# The volume per atom of SrPtAs (P6_3/mmc) as a function of the strain along [1-100] under uniaxial stress

Using the unnamed code with PBE, runs at several settings were made to find the strain along [1-100] under uniaxial stress at which the volume per atom of SrPtAs (P6_3/mmc) is 24.16 Å³, within 0.01 Å³. Only the settings -3.6, -2.4, -1.2 and 0 % were available for the runs.

A first run was made at -2.4 % and gave 24.07 Å³. It is known that stretching a crystal usually gives it more volume. As the current value was too low, this pointed towards 0 %, and that run returned 24.23 Å³. The last two runs give a straight line that meets the target at roughly -1.1 %, and the run at the closest available setting, -1.2 %, gives 24.16 Å³. This meets the target of 24.16 Å³ within the tolerance, which brought the search to an end.